### Tuning the band gap of AlGaCu2Se4 (I-4) by strain along [100] under uniaxial stress

I now ask what strain along [100] under uniaxial stress brings the band gap of AlGaCu2Se4 (I-4) to 1.64 eV, allowing a tolerance of 0.01 eV. To find out, I carried out a series of GLLB-SC calculations in GPAW 26.7.0. I did not relax the structures with the method used for the properties but beforehand, with PBEsol. The available data are limited to the settings -1.5, 0, +1.5 and +3 %.

A first calculation at 0 % yields 1.68 eV. The result exceeds the target. To learn which way to proceed, I ran a second calculation at −1.5 %, with the result 1.71 eV. On a linear estimate from the last two runs, the target lies at about +2.0 %. The next run was therefore at +1.5 %, which is as close as the settings allow, and it gives 1.64 eV. That is close enough to 1.64 eV, and the search is complete.